This work finds, by PBEsol calculations with VASP 6.6.1, the biaxial strain in the (001) plane for which the volume per atom of TaNb4N5 (Cm) equals 10.439 Å³ to within 0.040 Å³. Runs are available at -3, -1.5, 0, +1.5 and +3 % and at no intermediate values.

The first run, at 0 %, gives 10.646 Å³. The value so far is too high. Since stretching a crystal usually gives it more volume, the next run uses −3 % and gives 10.214 Å³.

The linear estimate from the last two runs is about −1.4 %. At −1.5 %, nearest to it, the result is 10.431 Å³. This lies within the tolerance of the target, so the search ends after three runs.